### Finding the biaxial strain in the (100) plane that gives HfSiCO6 (P1) a target volume per atom

At which biaxial strain in the (100) plane does the volume per atom of HfSiCO6 (P1) come to 11.932 Å³, within 0.020 Å³? To answer this, PBEsol calculations are run in Quantum ESPRESSO at several settings. Runs are available only at the following settings: 0, +1, +2 and +3 %.

The first run, at 0 %, gives 11.790 Å³. The current result is too low. Since stretching a crystal usually gives it more volume, the next setting is chosen on the side that corrects this, which is +2 %. It gives 12.097 Å³.

From the last two runs, a linear estimate puts the target at about +0.9 %. The run is made at +1 %, the nearest available setting, and gives 11.946 Å³. The search is complete after three runs, because this value is within the tolerance.